To find the biaxial strain in the (010) plane that gives NbGaO4 (C2/m) a density of 5.083 g/cm³ (within 0.007 g/cm³), I ran VASP with PBEsol at several settings. Keep in mind that the settings are limited to -0.75, 0, +0.75 and +1.5 %.

I started at 0 %. That gave 5.038 g/cm³. So far the value is too low. Since stretching a crystal usually lowers its density, the next setting should be −0.75 %. It gives 5.083 g/cm³. This lies within the tolerance of the target. The search took two runs.